We sought, among 13 crystals that contain gallium, a crystal with a minimum direct gap of 1.109 eV to within 0.090 eV. Candidates were calculated one after another with revPBE using FLEUR MaX-R8.1. Prior to these calculations, the geometries were relaxed with PBEsol.

The following table gives the known mean atomic mass of each candidate.

```
candidate   structure  mean atomic mass (u)
Al2Ga3InP6      P-4m2                 46.98
GaInP2          P-4m2                 61.62
GaAlN2         P4/mmm                 31.18
Y3Sc2GaN6        P3m1                 42.53
Al2GaSb3         P3m1                 81.49
AlGaB2N4         P3m1                 21.79
Ga3InN4          P3m1                 47.50
Y2Sc3GaN6        P3m1                 38.87
NbGaO4          P-4m2                 37.77
ZnGa2O4        spinel                 38.40
GaP          wurtzite                 50.35
GaInN2            R3m                 53.14
GaAlN2           R-3m                 31.18
```

Earlier results for crystals that contain gallium show that those with a higher mean atomic mass mostly have a smaller minimum direct gap. This trend was used to guide the choice among the candidates. We began with GaAlN2 (R-3m), for which the minimum direct gap is 2.960 eV. Since the result is too high, GaInP2, whose mean atomic mass is higher at 61.62 u, was calculated next, giving 1.089 eV. As this value matches the target within the tolerance, the search ends with this crystal, after two runs in total.